To find a crystal with a maximum zone-centre phonon frequency without LO shift of 248 cm⁻¹, within 5 cm⁻¹, among 8 crystals of space group I-43m, we calculate the maximum zone-centre phonon frequency without LO shift of the candidates one by one, with PBEsol in Quantum ESPRESSO 7.5. The following table lists the mean nearest-neighbour distance for each candidate, taken from earlier calculations.

\begin{tabular}{lr}
\hline
candidate & mean nearest-neighbour distance (Å) \\
\hline
TaTl3Se4 & 2.69 \\
Na3AsSe4 & 2.59 \\
VTl3Se4 & 2.59 \\
Na3SbSe4 & 2.71 \\
Na3SbS4 & 2.57 \\
NbTl3Se4 & 2.69 \\
Na3PS4 & 2.35 \\
Na3SbTe4 & 2.94 \\
\hline
\end{tabular}

In earlier results for crystals of space group I-43m, the mean nearest-neighbour distance and the maximum zone-centre phonon frequency without LO shift mostly move in opposite directions: a larger mean nearest-neighbour distance tends to come with a lower maximum zone-centre phonon frequency without LO shift. This informs which candidate we take.

Our first choice is Na3PS4. The result is 514 cm⁻¹.

That is too high, so we turn to a crystal with a larger mean nearest-neighbour distance: Na3SbSe4, whose mean nearest-neighbour distance is 2.71 Å. It gives 246 cm⁻¹.

This crystal satisfies the requirement, and we can stop after two runs.